The aim is to find which of 9 crystals that contain potassium has a volume per atom of 21.60 Å³, to within 0.80 Å³. The volume per atom is calculated for one candidate at a time with PBE in VASP 6.6.1.

The table below gives the known mean atomic mass of every candidate.

| candidate | structure | mean atomic mass (u) |
|---|---|---|
| K2Au8Ge3Sn | Fmm2 | 142 |
| RbKBrNO8 | I-4m2 | 29 |
| KLaHf2O6 | Fm-3m | 63 |
| KZn4SbO3 | P-6m2 | 52 |
| K2Mn2O3 | P2_1/c | 34 |
| KCuH2O2 | Amm2 | 23 |
| K4VBi2 | Cmcm | 89 |
| KAsO2 | R-3m | 37 |
| K6Na3MnSb4 | P6_3/mmc | 60 |

Among crystals that contain potassium, a higher mean atomic mass has mostly gone with a larger volume per atom in earlier results. The search uses this to pick the next candidate.

First, K6Na3MnSb4 is calculated: 34.64 Å³. This is too high, so a crystal with a lower mean atomic mass is tried next: KCuH2O2, whose mean atomic mass is 23 u. It gives 12.55 Å³. A linear estimate from the last two results points to a mean atomic mass of roughly 38 u. The closest remaining candidate is KAsO2, at 37 u, which gives 14.74 Å³. As the result is too low, the search moves to a higher mean atomic mass, choosing KZn4SbO3 (52 u). This gives 18.59 Å³. The search ended without a match. Going by the results so far and the rule that guided the search, the wanted crystal should have a mean atomic mass between 52 u and 60 u, but none of the untried candidates falls within that range. The closest result was that of KZn4SbO3, at 18.59 Å³.